### Tuning the pressure of C (bcc) through the volume per atom

This part of the report searches for the volume per atom that gives C (bcc) a pressure of -11 GPa, within 1 GPa, based on calculations with LDA in VASP. Only the settings 5.768, 5.813, 6.302, 6.571, 6.64 and 6.824 Å³ were available for the runs.

Starting at 6.571 Å³, the calculation returns -8 GPa. Physics gives a clear hint here: a smaller volume means a higher pressure. With the value too high, the next setting to try was 6.64 Å³, and it produced -11 GPa. This meets the target of -11 GPa within the tolerance, which brought the search to an end.